At which share of Cd replaced by Mg does the shear modulus of ZnCdO2 (P3m1) reach 42.43 GPa, within 1.00 GPa? Calculations with PBE in the unnamed code answer this. The possible settings are 0, 33.3, 66.7 and 100 %, and no others.

The first run, at 0 %, gives 26.22 GPa. Since the first run was already at an end of the range and came out too low, all remaining settings lie on one side. 66.7 % is next and gives 38.82 GPa. A straight line through the last two runs reaches the target near 86 %. The nearest available setting, 100 %, gives 44.47 GPa. The search ends without a match. The target, 42.43 GPa, lies between the results for the neighbouring settings 66.7 % and 100 %, yet both miss it by more than the tolerance. 100 % comes closest, at 44.47 GPa. Linear interpolation puts the target near 88 %.